A target surface energy among films that contain lithium

The target is a surface energy of 0.72 J/m², with a tolerance of 0.05 J/m², among 14 films that contain lithium. Each candidate is calculated in turn with SevenNet-0 in SevenNet 0.13.0. Each candidate's mean nearest-neighbour distance comes from earlier calculations and is shown in the following table.

| candidate | crystal structure | film | mean nearest-neighbour distance (Å) |
|---|---|---|---|
| LiAlS2(11-20) | R3m | 11.3 Å | 2.2383 |
| Li2ScInO4(100) | I-4m2 | 6.4 Å | 2.1010 |
| Li5Mg(10-10) | P-62m | 13.7 Å | 2.9814 |
| LiBiI4(110) | Imma | 9.4 Å | 2.9373 |
| LiMgSn(110) | half-Heusler | 4.5 Å | 2.8380 |
| LiNbO3(001) | C2/c | 4.9 Å | 1.8910 |
| LiYO2(010) | P2_1/c | 12.2 Å | 1.9898 |
| LiTaO2(11-20) | P6_3/mmc | 7.2 Å | 2.0272 |
| LiBiO3(11-20) | R-3c | 10.8 Å | 1.9760 |
| Li2S(110) | antifluorite | 4.0 Å | 2.3757 |
| Li2GaAu(110) | F-43m | 6.5 Å | 2.6283 |
| Li5Al4(10-10) | P-3m1 | 11.5 Å | 2.7042 |
| NaLiAl2O4(010) | C2/m | 4.3 Å | 1.9133 |
| LiFeP(100) | P4/nmm | 9.2 Å | 2.3222 |

The choice of candidates follows a pattern seen in earlier results for films that contain lithium: a larger mean nearest-neighbour distance mostly comes with a lower surface energy.

For LiNbO3(001), the first candidate, the result is 1.26 J/m². Too high. The search turns to Li2S(110), whose mean nearest-neighbour distance of 2.3757 Å is larger, and finds 0.41 J/m². A straight line through the last two results puts the target at a mean nearest-neighbour distance of about 2.1989 Å. Of the remaining candidates, LiAlS2(11-20) comes nearest (2.2383 Å), and it gives 0.31 J/m². The result for LiAlS2(11-20) moved away from the target, against the rule of thumb, so mean nearest-neighbour distance is not all that counts. The search goes on. Since the value is below the target, a candidate with a smaller mean nearest-neighbour distance is chosen: NaLiAl2O4(010), at 1.9133 Å. Its result is 1.71 J/m². Following a straight line through the previous two results, a mean nearest-neighbour distance of about 2.1431 Å should hit the target. The candidate nearest to that is Li2ScInO4(100) (2.1010 Å), giving 0.72 J/m². The search ends here, since this crystal meets the target of 0.72 J/m².